At which pressure does SrIrPb2O6 (Fm-3m) have a density of 9.33 g/cm³, within 0.04 g/cm³? The calculations below, done with PBEsol in GPAW, answer this. The available settings for runs are 0, 3, 6, 9 and 12 GPa, and no others.

I started at 0 GPa, which gives 8.83 g/cm³. The value so far is too low. Since pressure raises the density, the next run was 6 GPa, which gave 9.23 g/cm³.

Right direction, too short a step. Going further, to 9 GPa, gives 9.41 g/cm³. There is no setting that meets 9.33 g/cm³ within the tolerance. The results for the neighbouring settings 6 GPa and 9 GPa lie on either side of it, and neither is close enough. 9 GPa is the closer one, at 9.41 g/cm³. Joining the two results with a straight line gives about 7.7 GPa for the target.